### Searching point defects in crystals that contain molybdenum for a given change in volume per atom

To find which of 11 point defects in crystals that contain molybdenum reaches a change in volume per atom of -0.901 % (within 0.080 %), I ran rVV10 in the unnamed plane-wave code on one candidate after another. The table below lists the distance to the site's neighbours of every candidate, as known from earlier calculations.

| candidate | crystal structure | defect | mean distance to neighbours (Å) |
|---|---|---|---|
| Mo2TeSeS2 | P3m1 | 11.1% I | 2.8099 |
| NbMoS4 | Cm | P-doped, cell of 36 atoms | 2.4596 |
| VMo3Te8 | Pm | P-doped, cell of 24 atoms | 2.3956 |
| MoCl3 | C2/m | S-doped, cell of 32 atoms | 2.2737 |
| WMoSn2S8 | Pmm2 | Ga-doped, cell of 24 atoms | 2.6229 |
| MoS2 | R3m | V-doped, cell of 36 atoms | 2.3814 |
| WMoTe2Se2 | P3m1 | Bi-doped, cell of 48 atoms | 2.9013 |
| WMo3Te4S4 | P3m1 | Se-doped, cell of 48 atoms | 2.6007 |
| ZrMo3Te8 | Pm | In-doped, cell of 24 atoms | 3.0972 |
| MoTeSe | P-6m2 | Bi-doped, cell of 24 atoms | 2.9193 |
| WMoSe2S2 | Pm | 12.5% Re | 2.4825 |

I chose the next candidate using a trend from earlier results: for point defects in crystals that contain molybdenum, a larger distance to the site's neighbours mostly means a larger change in volume per atom.

For WMoSe2S2 with 12.5% Re, my first candidate, the change in volume per atom is -0.245 %.

Since the value is too high, the next choice is V-doped MoS2, whose distance to the site's neighbours is smaller at 2.3814 Å. The result is -0.954 %.

This is the one, and the search ends here.